Search over 9 crystals of space group P2_1/m for a Debye temperature of 311 K, to within 7 K. Calculations: SevenNet-l3i5 in SevenNet 0.13.0, one crystal at a time.

Known mean atomic mass for all candidates:

\begin{tabular}{lr}
\hline
candidate & mean atomic mass (u) \\
\hline
ZrHfO4 & 55.62 \\
BaCNClO & 42.96 \\
GeSn2N4 & 52.30 \\
CsLuSeS & 104.73 \\
ZrHfSe4 & 97.60 \\
ZrHfS4 & 66.33 \\
VCo2PdSi2 & 55.23 \\
CoNiB2 & 34.81 \\
Hf2GeN4 & 69.38 \\
\hline
\end{tabular}

Past results for crystals of space group P2_1/m: where the mean atomic mass is higher, the Debye temperature is mostly lower. Choosing candidates on that basis.

Started with ZrHfO4. Its Debye temperature comes out at 330 K.

That is above the target. Moved to a higher mean atomic mass with ZrHfS4, at 66.33 u. Result: 313 K.

Match found: this is the crystal that was looked for. Search closed.